**Controlling the band gap of InAlSb2 (R3m) through the pressure**

A search was made for the pressure at which the band gap of InAlSb2 (R3m) equals 0.30 eV to within 0.03 eV, using revPBE as implemented in SIESTA 5.4.2. The underlying structures are those obtained from an earlier relaxation with PBE. Only the settings 0, 1, 2 and 4 GPa can be examined, as the runs are restricted to these values.

A first run at 2 GPa produces 0.57 eV. The result lies above the target. To find out which way to go, a further run at 1 GPa was performed, which gives 0.44 eV.

From the last two runs, a linear estimate puts the target at roughly -0.1 GPa. The closest setting that can be used is 0 GPa, where the value is 0.30 eV. That result falls within the tolerance, which brought the search to an end.

In the table below, the runs described above appear in the sequence in which they were performed.

```
pressure (GPa)  band gap (eV)
2                        0.57
1                        0.44
0                        0.30
```